We search 11 crystals that contain tantalum for one with a formation energy of −0.3925 eV/atom, within 0.0400 eV/atom. Each candidate is calculated separately with PBEsol in VASP.

Earlier calculations provide the following values of volume per atom for the candidates.

```
candidate	volume per atom (Å³)
Ta4WC5 (R-3m)	10.82
HfTa3WC5 (Imm2)	11.02
Zr3Ta2 (P3m1)	20.30
TaWN2 (P-6m2)	10.36
Ta3VWC5 (Imm2)	10.45
Ta5Nb (Pmm2)	17.95
ZrTa3Si4 (Pm)	15.53
TaNbCN (P321)	11.60
Ta2SeC (Imm2)	14.17
TaW3 (P4_2/mmc)	16.39
TaNb2 (cubic Laves)	18.07
```

Earlier results show a trend for crystals that contain tantalum. A larger volume per atom usually comes with a higher formation energy. We choose candidates with this in mind.

1. We calculate Zr3Ta2 first and get 0.2135 eV/atom.
2. Too high. Next is Ta2SeC, whose volume per atom is smaller, at 14.17 Å³. The result is −0.4113 eV/atom.

This crystal is the one we were looking for.